The question here is which of 11 crystals of space group P3m1 that contain carbon has a lattice parameter a of 3.22 Å, within 0.01 Å. We calculate the lattice parameter a for one candidate at a time with rev-vdW-DF2 in VASP 6.6.1. We already have the mean atomic mass for each candidate, so we list it here:

```json
[
  {"candidate": "Si2SnPbC2", "mean atomic mass (u)": 67.68},
  {"candidate": "Si6GeC5", "mean atomic mass (u)": 25.10},
  {"candidate": "Ge2PbC3", "mean atomic mass (u)": 64.75},
  {"candidate": "Nb3Ge2Sn3C4", "mean atomic mass (u)": 69.01},
  {"candidate": "NbSi3Ge2C2", "mean atomic mass (u)": 43.31},
  {"candidate": "Zr4Ge3Pb4C5", "mean atomic mass (u)": 91.98},
  {"candidate": "B2SeC", "mean atomic mass (u)": 28.15},
  {"candidate": "TaSiC2", "mean atomic mass (u)": 58.26},
  {"candidate": "Ta2Si4GeC5", "mean atomic mass (u)": 50.58},
  {"candidate": "Ti2Si3Sn2C3", "mean atomic mass (u)": 45.34},
  {"candidate": "ZrSi4Ge2C3", "mean atomic mass (u)": 38.49}
]
```

Earlier results for crystals of space group P3m1 that contain carbon show that those with a higher mean atomic mass mostly have a larger lattice parameter a. We use that to pick the next candidate.

1. The first candidate is Ti2Si3Sn2C3, and its lattice parameter a comes out as 3.15 Å.
2. Too low, so the next candidate should have a higher mean atomic mass. We take Ta2Si4GeC5 (50.58 u) and get 3.12 Å.
3. Ta2Si4GeC5 does not follow the rule of thumb: its result moved away from the target. So the mean atomic mass is not everything, and we continue. To bring the value up, we choose a crystal with a higher mean atomic mass, namely TaSiC2 (58.26 u). The result is 3.23 Å.

This crystal meets the target of 3.22 Å within the tolerance, and the search ends.